We seek the strain along [010] under uniaxial stress at which CoCuSiGe (Pmc2_1) has a uniaxial stress of 1.5 GPa, within 0.3 GPa. The answer comes from PBEsol calculations in VASP. The available settings are -2.4, -1.2, +1.2 and +2.4 %. No others can be used.

The first run, at -2.4 %, gives -3.1 GPa. The current result is too low. Because more stretching needs more tensile stress, the search turned to -1.2 %, which gave -1.6 GPa.

A straight line through the last two runs reaches the target at about +1.3 %. The nearest available setting is +1.2 %. It gives 1.6 GPa. The result lies within the tolerance. No further runs are needed.